Screening crystals of four elements by band gap

Among 8 crystals of four elements I want to find one with a band gap of 2.4 eV, within 0.1 eV. The band gap is computed with PBE+D3 in CP2K for one candidate after another.

I start from the volume per atom of the candidates, which is known from earlier calculations:

| candidate | structure | volume per atom (Å³) |
|---|---|---|
| AlGaSbAs | P3m1 | 26.6 |
| Zn4B3SbO10 | Cm | 11.6 |
| Al3GaSb2As2 | Pm | 26.4 |
| GaInCu2O4 | P-3m1 | 12.7 |
| Al2In4Sb3P3 | P3m1 | 28.8 |
| BaSrSb4O12 | P2/m | 16.2 |
| BaSr3Hg2Bi4 | Cm | 37.4 |
| Ba2Al2HgO6 | R-3m | 17.2 |

Within crystals of four elements, earlier results point to a trend: the volume per atom and the band gap mostly move in opposite directions. I choose the next candidate with this in mind.

My first choice is Al2In4Sb3P3, with a result of 0.0 eV.

The result is too low. The next candidate should have a smaller volume per atom, so I take Zn4B3SbO10, with 11.6 Å³, and obtain 2.4 eV.

That meets the target 2.4 eV within the tolerance, so the search ends with this crystal.